There are 9 crystals that contain boron to choose from, and the goal is a formation energy of -1.0852 eV/atom within 0.0300 eV/atom. Candidates are calculated in turn with TPSS in VASP. For each candidate the mean atomic mass is already available, as listed here.

```
candidate         structure  mean atomic mass (u)
BN                 wurtzite                    12
YB2C2                P4/mbm                    27
Ga3B2N5               I-4m2                    30
B6Sb5P                 P3m1                    59
AlB3N4                P-43m                    14
LuYB4C4                P4/m                    36
YBO3       cubic perovskite                    30
YB6                   Pm-3m                    22
Al2In3BN6              P31m                    41
```

In earlier results for crystals that contain boron, the mean atomic mass and the formation energy mostly rise together. A higher mean atomic mass therefore points to a higher formation energy, and that guides the choice.

I started with Ga3B2N5 and got a formation energy of -0.4691 eV/atom. To bring the value down, the next candidate has a lower mean atomic mass: AlB3N4 (14 u). The result is -0.9764 eV/atom. The result is above the target, so I moved to a crystal with a lower mean atomic mass, namely BN at 12 u. It gives -1.1918 eV/atom. The closest we got was -1.1918 eV/atom for BN. Based on the computed values and the rule the search followed, the mean atomic mass we are looking for should lie between 12 u and 14 u. There is no untried candidate in that range, so the search stops here.